# Finding the pressure that gives ScTaGe2O6 (Fm-3m) the wanted lattice parameter a

Goal: find the pressure at which ScTaGe2O6 (Fm-3m) has a lattice parameter a of 7.939 Å, give or take 0.004 Å. Method: PBEsol in GPAW 26.7.0. The settings we could run are 0, 1.5, 3 and 4.5 GPa. Nothing in between was computed.

The first calculation, at 0 GPa, gives 7.972 Å. The value so far is too high. Since pressure usually shortens the lattice parameters, the next run goes to 1.5 GPa, which gives 7.950 Å.

Still short of the target in the right direction, so I continued to 4.5 GPa and got 7.908 Å. The target lies between the results at 1.5 GPa and 4.5 GPa, so next is 3 GPa, between them. It gives 7.929 Å. This search ends without a match. The target, 7.939 Å, falls between the results for the neighbouring settings 1.5 GPa and 3 GPa, and neither is close enough. 3 GPa comes nearest, with 7.929 Å. A linear estimate puts the target at roughly 2.3 GPa.